Which of 11 crystals of four elements has a band gap of 1.308 eV, within 0.100 eV? The band gap is calculated for one candidate at a time with HSE06 in the unnamed plane-wave code. The table below lists the known mean atomic mass of every candidate.

| candidate | structure | mean atomic mass (u) |
|---|---|---|
| CdHg2Se2S | Cmc2_1 | 117.27 |
| In2CuAu2Sb | R3m | 134.81 |
| MgSnAsP | R3m | 62.23 |
| LaLu3Al4O12 | Im-3m | 48.19 |
| CuGeAsSe | R3m | 72.52 |
| SrCu4PbO4 | I-4m2 | 61.30 |
| Mg2Cd3Te3Se2 | Cm | 92.66 |
| MgMnW2O8 | P2 | 47.91 |
| NiAgPd4Sn2 | Pmmm | 103.71 |
| In2CuBiSe2 | I-4m2 | 110.02 |
| Mg2AlAgS4 | I-42m | 38.96 |

The choice of the next candidate follows a tendency seen in earlier results for crystals of four elements, where a higher mean atomic mass mostly goes with a smaller band gap.

1. A first calculation for In2CuBiSe2 yields 0.000 eV.
2. Since the result is too low, the next candidate should have a lower mean atomic mass. We choose Mg2Cd3Te3Se2, with 92.66 u, and obtain 1.898 eV.
3. From the last two results, a linear estimate suggests a mean atomic mass of about 98.06 u. We therefore calculate NiAgPd4Sn2, whose mean atomic mass of 103.71 u is the closest left, and obtain 0.000 eV.

The search ends here without a match for the target of 1.308 eV. The results obtained so far, read alongside the guiding rule, indicate that the wanted crystal should have a mean atomic mass between 92.66 u and 103.71 u. No candidate that remains untried has a mean atomic mass in this interval. Of the crystals computed, Mg2Cd3Te3Se2 came closest, with a value of 1.898 eV.